### Locating a crystal with a chosen formation energy among crystals that contain vanadium

This protocol describes a search through 16 crystals that contain vanadium for a formation energy of -0.34 eV/atom, within 0.05 eV/atom. The candidates are calculated one by one with MACE at the MACE-MPA-0 level.

For each candidate, the volume per atom is known from previous calculations, as listed here.

| candidate | structure | volume per atom (Å³) |
|---|---|---|
| Ta2VMoC4 | C2/m | 10.50 |
| TiVMo6N8 | P-3m1 | 9.84 |
| Ta2VCN2 | Amm2 | 11.08 |
| V4C | Pm-3m | 12.56 |
| Ta3Nb3V2N8 | P3m1 | 10.45 |
| Zr2HfVS8 | P-4m2 | 19.74 |
| VSn2 | P6_422 | 19.94 |
| NbVCN | P3m1 | 10.12 |
| Zr2VN3 | P-3m1 | 11.12 |
| Nb2V4N3 | C2/m | 11.67 |
| ZrVSi2 | Pmmm | 15.45 |
| V3Fe3Sn2 | P-6m2 | 14.81 |
| TaVN2 | Imm2 | 9.97 |
| TiNbVN3 | P3m1 | 9.65 |
| Sc6VTe2 | P-62m | 22.45 |
| HfNb2V3N6 | P3m1 | 9.97 |

The choice is guided by earlier results for crystals that contain vanadium. In those, crystals with a larger volume per atom mostly show a higher formation energy.

1. We begin with Ta2VMoC4. Result: -0.41 eV/atom.
2. That is too low, so a crystal with a larger volume per atom is next: Zr2VN3, with a volume per atom of 11.12 Å³. It gives -1.45 eV/atom.
3. Against expectation, the value for Zr2VN3 moved away from the target. We keep in mind that the volume per atom is only a rough guide and carry on. We are below the target and go to a larger volume per atom: the calculation for VSn2, with a volume per atom of 19.94 Å³, yields 0.20 eV/atom.
4. That is too high, so a crystal with a smaller volume per atom is next: ZrVSi2, with a volume per atom of 15.45 Å³. It gives -0.37 eV/atom.

That meets the target of -0.34 eV/atom, so the search stops with this crystal.